The band gap of CsGeI2Br (Pmmm) is to reach 2.73 eV, within 0.01 eV, by a suitable choice of strain along [100] under uniaxial stress. Calculations with GLLB-SC in GPAW find it. All crystal structures had first been relaxed with PBE. We may compute the crystal at -2, -1, 0, +1 and +2 % and at no other setting.

Start at -1 %: the result is 2.66 eV.

This is too low, and one run cannot show which way to go, so a second run is made at 0 %. It gives 2.70 eV.

A linear estimate gives about +0.7 %. The nearest setting that can be run is +1 %. It gives 2.73 eV.

This matches 2.73 eV within the tolerance, which ends the search.